**AlGa3P4 (Amm2): adjusting pressure to reach a set lattice parameter c**

The lattice parameter c of AlGa3P4 (Amm2) should come to 10.78 Å, within 0.01 Å. The pressure that achieves this is sought with PBEsol in ABINIT. At 0, 1.5, 3, 4.5 and 6 GPa a run is possible, and at no other setting.

Starting at 4.5 GPa yields 10.73 Å. Current value: too low. It is known that pressure usually shortens the lattice parameters. Accordingly, 3 GPa comes next and gives 10.78 Å. This lies within the tolerance. Done in two runs.